Locating a chosen band gap among crystals that contain magnesium

The search concerns 12 crystals that contain magnesium, and the goal is a band gap of 2.876 eV, within 0.200 eV. With HSE06 in the unnamed code, the candidates are calculated one at a time.

Values of the mean nearest-neighbour distance, known from earlier calculations, are available for all candidates and are gathered below.

\begin{tabular}{lr}
\hline
candidate & mean nearest-neighbour distance (Å) \\
\hline
CaMg3Se4 (Cm) & 2.602 \\
MgCdS2 (P3m1) & 2.479 \\
Mg2SiGeSe6 (R3) & 2.503 \\
MgZn3C4N8 (R-3m) & 1.463 \\
MgZnSi2Sb2As2 (C2) & 2.480 \\
MgVO3 (Cmcm) & 1.817 \\
MgHgS2 (P3m1) & 2.486 \\
MgNi2Te3 (P6\_322) & 2.710 \\
Mg3ZnTe4 (P-43m) & 2.726 \\
MgTa2O6 (C2/m) & 1.878 \\
Y3Mg2In (P-3m1) & 3.209 \\
Mg2GaAgTe4 (I-42m) & 2.699 \\
\hline
\end{tabular}

Previous results for crystals that contain magnesium indicate that a larger mean nearest-neighbour distance mostly comes with a smaller band gap. Candidates are chosen with this in mind. The first candidate is MgVO3, whose band gap comes out at 4.062 eV. Being too high, the value points to a larger mean nearest-neighbour distance. Accordingly, MgTa2O6 (1.878 Å) is calculated next, giving 6.162 eV. The result for MgTa2O6 moved away from the target, against the rule of thumb, so the mean nearest-neighbour distance is evidently not all that counts. The search therefore continues. Since the value exceeds the target, the search moves to Mg3ZnTe4, whose mean nearest-neighbour distance of 2.726 Å is larger. Its result is 2.754 eV. With this result inside the tolerance, the search among the crystals stops here.